## Finding a target electron affinity among films that contain oxygen

Which of 11 films that contain oxygen has an electron affinity of 3.205 eV, within 0.100 eV? We calculate the electron affinity one candidate at a time with HSEsol in VASP. We take the crystal structures from an earlier relaxation with HSE06.

Earlier calculations give the band gap of each candidate, as the following table lists.

```
candidate         crystal structure    film  band gap (eV)
TaNO(100)                    P2_1/c  14.7 Å           2.66
SiO2(101)                    rutile   9.0 Å           6.08
ZnMoO4(001)                    P2/c   7.3 Å           3.79
Ga2O3(010)                     Pbcn   7.5 Å           2.59
Mg2ZnCdO4(11-20)               P3m1   5.0 Å           3.06
GaSiO3(10-11)                 P-31m  10.1 Å           4.71
ZnAlNO(100)                  Pca2_1  13.7 Å           2.96
CaAl2O4(010)                 P2_1/m   9.4 Å           5.41
NbAlO4(010)                P2_12_12   7.4 Å           3.85
KTlO(010)                      C2/m   5.4 Å           1.50
SnO2(101)                    rutile   5.3 Å           2.37
```

Earlier results for films that contain oxygen show that those with a larger band gap mostly have a smaller electron affinity. We use this to guide the choice. The first candidate is ZnMoO4(001), and its electron affinity comes out as 4.852 eV. That is too high, so we take a crystal with a larger band gap: GaSiO3(10-11), with 4.71 eV. It gives 3.184 eV. This meets the target 3.205 eV, so this crystal is the one we look for. The search ends after two runs.